The task is to identify, from 15 films that contain thorium, a crystal whose density of states near the Fermi level equals 0.49 states/eV per atom within 0.05 states/eV per atom. I proceed candidate by candidate, calculating the density of states near the Fermi level with r2SCAN in the unnamed plane-wave code.

For each candidate I already have the mean nearest-neighbour distance from previous calculations, which the following table lists.

\begin{tabular}{lrrr}
\hline
candidate & crystal structure & film & mean nearest-neighbour distance (Å) \\
\hline
ThRh2(10-10) & P6\_3/mmc & 16.2 Å & 2.71 \\
ThBi2(100) & P4/nmm & 6.8 Å & 3.23 \\
ThRu2B2(001) & Fddd & 10.0 Å & 2.20 \\
Th4ZnCu(101) & – & 9 Å, Zn at the surface & 2.98 \\
ThB12(001) & Fm-3m & 7.6 Å & 1.76 \\
ThSi2(110) & I4\_1/amd & 4.3 Å & 2.62 \\
Th2Ag(101) & I4/mcm & 11.3 Å & 3.09 \\
ThInNi(10-10) & P-62m & 6.3 Å & 2.75 \\
Th2Cu(101) & – & 9 Å, Cu at the surface & 2.89 \\
ThPd(001) & Pnma & 14.5 Å & 2.92 \\
ThBiSe(001) & P4/nmm & 8.7 Å & 3.17 \\
Th2Al(101) & I4/mcm & 4.5 Å & 3.05 \\
ThAgPO(100) & P4/nmm & 5.9 Å & 2.41 \\
ThGaSi(100) & I-4m2 & 8.3 Å & 2.64 \\
Th3Na(111) & Cu3Au type & 5.7 Å & 3.36 \\
\hline
\end{tabular}

Earlier results for films that contain thorium show that those with a larger mean nearest-neighbour distance mostly have a higher density of states near the Fermi level. I use this to guide the choice of the next candidate.

The search starts with Th2Cu(101). Its density of states near the Fermi level is 1.24 states/eV per atom. Too high. The next choice is therefore ThRu2B2(001), with a smaller mean nearest-neighbour distance of 2.20 Å. Its result is 0.34 states/eV per atom. A linear estimate from the last two results places the target near a mean nearest-neighbour distance of 2.31 Å. The closest remaining candidate is ThAgPO(100) (2.41 Å), which gives 0.19 states/eV per atom. The result for ThAgPO(100) moved away from the target, contrary to the rule of thumb, so the mean nearest-neighbour distance is evidently not all that matters. I continue the search nonetheless. As the value is too low, I went on to ThRh2(10-10), whose mean nearest-neighbour distance of 2.71 Å is larger. The calculation gives 0.55 states/eV per atom. A straight line through the last two results puts the target at a mean nearest-neighbour distance of about 2.66 Å. Of the remaining candidates, ThGaSi(100) comes nearest, at 2.64 Å, and it gives 0.57 states/eV per atom. The result for ThGaSi(100) does not follow the rule of thumb and lies further from the target. The mean nearest-neighbour distance is therefore not the only factor, and I continue. As the value is too high, I went on to ThSi2(110), whose mean nearest-neighbour distance of 2.62 Å is smaller. The calculation gives 0.52 states/eV per atom. The search is over: this is the crystal that meets the target of 0.49 states/eV per atom.